The goal is a volume per atom of 30.329 Å³, within 0.020 Å³, for SnPbTeS (Pmmn). The setting to adjust is the strain along [001] under uniaxial stress, and each run uses PET-OMat-S in UPET. Keep in mind that calculations are possible at -1.2, 0, +1.2 and +2.4 % only.

At 0 %, the first run gives 30.011 Å³.

So far the result is too low, and it is known that stretching a crystal usually gives it more volume. The search therefore continues with +2.4 % and obtains 30.329 Å³. Since this is within the tolerance, no further runs are needed. In total the search took two runs.